Finding the strain along [001] under uniaxial stress at which B8SbAsP6 (Amm2) has a desired minimum direct gap

The aim was to find the strain along [001] under uniaxial stress at which B8SbAsP6 (Amm2) attained a minimum direct gap of 1.559 eV within 0.020 eV. Calculations were performed with G0W0@r2SCAN in VASP. All calculations used structures previously relaxed with HSE06. Only the settings -3.6, -2.4, -1.2 and 0 % were available for the calculations.

A first calculation was performed at 0 % and yielded 1.841 eV.

With the first result too high at an end of the available range, all remaining candidates lay on a single side. −2.4 % was tried next and gave 1.570 eV.

This met the target of 1.559 eV within the tolerance, completing the search after two runs.